**Search over pressure for the wanted minimum direct gap of SiGe3O8 (Immm)**

For SiGe3O8 (Immm), we are looking for the pressure that gives a minimum direct gap of 2.31 eV within 0.01 eV. Each run is a PBEsol calculation in GPAW 26.7.0. We can carry out the calculations at 0, 1.5, 3, 4.5 and 6 GPa, and at no other settings.

First up is the run at 0 GPa, which gives 2.24 eV. A value that is too low from the very end of the range narrows things down to one side. Our next run therefore used 3 GPa, and it returned 2.39 eV. Drawing a straight line through the last two results puts the target near 1.4 GPa. We ran the closest available setting, 1.5 GPa, and got 2.32 eV. That result falls inside the tolerance, which completes the search.